This search runs through 13 crystals of space group Pm-3m, one calculation at a time, until one has a Debye temperature of 422.10 K, within 20.00 K. All calculations use PBE in the unnamed plane-wave code.

Previous calculations have established the mean nearest-neighbour distance of every candidate. These values are collected in the following table.

| candidate | mean nearest-neighbour distance (Å) |
|---|---|
| CaNi3C | 2.142 |
| Ba3EuO4 | 2.735 |
| Ba3SrO4 | 2.746 |
| Sc3InN4 | 2.283 |
| Sc4CN3 | 2.277 |
| Ge4Se3S | 2.806 |
| MgZn3Se4 | 2.704 |
| Ta4SiC3 | 2.330 |
| Ti3InN4 | 2.191 |
| Na3SI | 2.883 |
| La4BiSb3 | 3.287 |
| Fe4C | 2.036 |
| LiNi3C | 2.033 |

The choice of candidates is guided by what earlier results show for crystals of space group Pm-3m: a larger mean nearest-neighbour distance usually comes with a lower Debye temperature.

Starting with CaNi3C, we find a Debye temperature of 308.64 K. Since the value falls short, the search moves to LiNi3C, whose mean nearest-neighbour distance of 2.033 Å is smaller. It gives 446.61 K. A linear estimate from the two latest results suggests a mean nearest-neighbour distance of roughly 2.052 Å. Among those not yet tried, Fe4C is nearest, with 2.036 Å. Its result is 387.05 K. After three runs, the search comes up empty. The results point to a mean nearest-neighbour distance somewhere between 2.033 Å and 2.036 Å for the wanted crystal, but no remaining candidate has one there. The nearest was LiNi3C, at 446.61 K.